**A target electron affinity among films that contain sulfur**

Using r2SCAN in VASP 6.6.1, we calculate the electron affinity of 16 films that contain sulfur one at a time until one lies within 0.1 eV of 4.8 eV.

For each candidate the band gap is already known from previous calculations, as shown below.

```
candidate,crystal structure,film,band gap (eV)
Mg2SeS(100),Pmmn,3.8 Å,2.499
CsLuS2(11-20),R-3m,8.1 Å,2.873
ZnCd2SeS2(100),I-4m2,6.1 Å,1.938
ZnPbS2(11-20),R3m,7.8 Å,2.015
InAgS2(110),Pna2_1,10.6 Å,1.129
MnZnS2(11-20),P3m1,3.8 Å,1.912
Na3SbS4(001),I-43m,7.1 Å,2.699
CuAgS(010),Cmcm,10.1 Å,0.591
CdS(10-10),wurtzite,14.3 Å,1.780
CdHgTeS(11-20),P3m1,4.4 Å,2.139
Sr2SeS(110),P4/mmm,9.3 Å,2.887
Ag2SO4(010),Fddd,5.7 Å,1.885
Pb4TeSe2S(001),C2/m,21.3 Å,0.928
Zn2TeS(11-20),R3m,6.1 Å,2.213
MgS2(11-20),R-3m,15.9 Å,1.419
Zn2CdS3(110),Cmc2_1,17.5 Å,2.498
```

The search is guided by earlier results for films that contain sulfur: where the band gap is larger, the electron affinity is mostly smaller.

We start with Mg2SeS(100) and obtain an electron affinity of 3.1 eV.

The value is too low. InAgS2(110), with a smaller band gap of 1.129 eV, comes next and gives 4.9 eV.

The search ends with this crystal, which meets the target after two runs.